## Maximum atomic spin moment of VPt2Te2Se4 (P-3m1) as a function of biaxial strain in the (0001) plane

At what biaxial strain in the (0001) plane is the maximum atomic spin moment of VPt2Te2Se4 (P-3m1) equal to 1.688 μB, within 0.007 μB? PBE+D3(BJ) calculations in VASP give the answer. Runs are possible only at the following settings: -2, -1, 0, +1 and +2 %.

A run at 0 % yields 1.651 μB. The value is below the target. With one run the direction is unknown, so a second run follows at +1 %. It gives 1.683 μB. Close enough to the target. Search finished after two runs.